The question is which of 11 crystals that contain zirconium has a mean nearest-neighbour distance of 1.6733 Å, within 0.0300 Å. We calculate the mean nearest-neighbour distance one candidate at a time, with SevenNet-l3i5+D3(BJ) in SevenNet 0.13.0.

The mean atomic mass is already known for each candidate, as listed below.

| candidate | mean atomic mass (u) |
|---|---|
| CaZr2PbO6 (I-42m) | 52.6 |
| ZrTi2Si3O12 (P1) | 25.7 |
| ZrSiC2 (P6_3mc) | 35.8 |
| ZrHf3S8 (R-3m) | 73.6 |
| SrZrO3 (Pnma) | 45.4 |
| Zr2TiPb3O9 (Amm2) | 66.4 |
| ZrNb2Si3O12 (P1) | 30.7 |
| Zr3HfO8 (I-42m) | 48.3 |
| BaZrSn2O7 (Imma) | 52.5 |
| ZrHf2TiSe8 (I-42m) | 94.0 |
| SrCaZr2O6 (P4/mmm) | 40.6 |

In earlier results for crystals that contain zirconium, the mean atomic mass and the mean nearest-neighbour distance mostly rise together: a higher mean atomic mass tends to come with a larger mean nearest-neighbour distance. This informs which candidate we take.

For BaZrSn2O7, the first candidate, the mean nearest-neighbour distance is 2.1222 Å. Since the value is too high, we pick a candidate with a lower mean atomic mass. That is ZrNb2Si3O12, at 30.7 u, which yields 1.7009 Å. So this is the crystal in question, and no further candidates need to be checked.